**Determining the share of Zr replaced by Nb that yields a target lattice parameter b in ZrO2 (Pca2_1)**

This section seeks the share of Zr replaced by Nb for which ZrO2 (Pca2_1) attains a lattice parameter b of 5.0310 Å, allowing a deviation of 0.0020 Å. The lattice parameter b is calculated with PBEsol using the unnamed plane-wave code. Runs were possible at 0, 6.25, 12.5 and 25 % only, and the discussion below is confined to these settings.

A first run is made at 25 %, yielding 5.0182 Å.

An extreme setting was chosen for the first run, and the result falls short of the target. Consequently the search is confined to one side of the range. The next run, at 12.5 %, returns 5.0300 Å. As this value is within the tolerance of the target, the search is concluded, having required two runs in total.